Among 10 crystals that contain arsenic, the search looks for one with a maximum zone-centre phonon frequency without LO shift of 217.66 cm⁻¹, within 9.00 cm⁻¹. Each candidate is calculated separately with r2SCAN+D3(BJ)-ATM in the unnamed plane-wave code.

The table below collects the bulk modulus of all candidates, as obtained in earlier calculations.

```
candidate          bulk modulus (GPa)
Al3Sb2As (P3m1)                    62
GaIn3SbAs3 (Amm2)                  56
Al3AsP2 (Imm2)                     88
Al2SbAs (P3m1)                     65
GaIn3BiAs3 (Amm2)                  53
AlGa2As2P (P3m1)                   80
AlAs (wurtzite)                    78
Al3AsP2 (P3m1)                     87
AsPO4 (Cmcm)                       89
In3AsP2 (Imm2)                     67
```

Among crystals that contain arsenic, a higher bulk modulus mostly goes with a higher maximum zone-centre phonon frequency without LO shift, according to earlier results. This guides the choice of candidates.

For Al3AsP2 (P3m1), the first candidate, the result is 448.60 cm⁻¹. Too high. The next candidate, AlAs, has a lower bulk modulus of 78 GPa and gives 368.55 cm⁻¹. Linear estimate from the last two results: a bulk modulus of about 61 GPa. Nearest candidate left: Al3Sb2As, with 62 GPa, giving 367.31 cm⁻¹. To lower the result, the search moves to a lower bulk modulus, choosing GaIn3BiAs3 (53 GPa). Its result is 215.14 cm⁻¹. This crystal meets the target of 217.66 cm⁻¹, found after four runs.